Finding a chosen effective electron mass among crystals of space group P31m

Target: an effective electron mass of 0.080 mₑ, within 0.010 mₑ, for one of 11 crystals of space group P31m. Calculations are done one at a time with r2SCAN+D3(BJ)-ATM in the unnamed code. Listed here: band gap for every candidate, taken from earlier calculations.

| candidate | band gap (eV) |
|---|---|
| AlIn5N6 | 0.634 |
| GaIn5N6 | 0.317 |
| Sc3Al3In5BN12 | 1.390 |
| Ge2SnSe3S3 | 0.639 |
| ScIn5N6 | 1.011 |
| MgZn3Cd2O6 | 1.142 |
| MgZn2Cd3O6 | 0.769 |
| GeSn2Se3S3 | 0.934 |
| Al6As5P | 2.137 |
| In5BN6 | 0.445 |
| Mg2Zn3CdO6 | 1.752 |

Choice of candidate uses a trend from earlier results: among crystals of space group P31m, those with a larger band gap mostly have a larger effective electron mass.

1. First candidate: Al6As5P, with an effective electron mass of 0.310 mₑ.
2. To bring the value down, ScIn5N6 is chosen (band gap 1.011 eV, smaller). Result: 0.153 mₑ.
3. Drawing a straight line through the two latest points gives a band gap of roughly 0.487 eV. In5BN6, with 0.445 eV, is nearest and yields 0.067 mₑ.
4. On a linear estimate, the required band gap is about 0.531 eV. The nearest remaining crystal, AlIn5N6 with 0.634 eV, gives 0.082 mₑ.

This is the crystal that was looked for, so the search stops here.